## Finding among crystals that contain nitrogen a crystal with a given minimum direct gap

Which of 13 crystals that contain nitrogen has a minimum direct gap of 6.79 eV, within 0.20 eV? The minimum direct gap is calculated for one candidate at a time with PBE0@PBE in GPAW. The crystal structures used here were relaxed beforehand with rev-vdW-DF2.

The mean atomic mass of each candidate is already known and is listed below.

| candidate | structure | mean atomic mass (u) |
|---|---|---|
| InB7N8 | Amm2 | 19 |
| In3B5N8 | Pmm2 | 32 |
| AlBN2 | Pmmn | 16 |
| YAl3B2N6 | Cm | 23 |
| AlPN2 | C2/m | 21 |
| B6AsN5 | R32 | 17 |
| B8SbN7 | Fmm2 | 19 |
| Al3GaB2N6 | Cm | 21 |
| B8AsN7 | Fmm2 | 16 |
| BN | R3m | 12 |
| Al3InB2N6 | Cm | 25 |
| BN | P-6m2 | 12 |
| Ge2NF | Aem2 | 45 |

Among crystals that contain nitrogen, a higher mean atomic mass has mostly gone with a smaller minimum direct gap in earlier results. This trend guides the choice of candidates. The first candidate is YAl3B2N6, with a calculated minimum direct gap of 3.02 eV. The result is below the target. The search therefore moves to a crystal with a lower mean atomic mass, BN (R3m) (12 u), which gives 6.84 eV. The search is complete after two runs, because this crystal matches the target within the tolerance.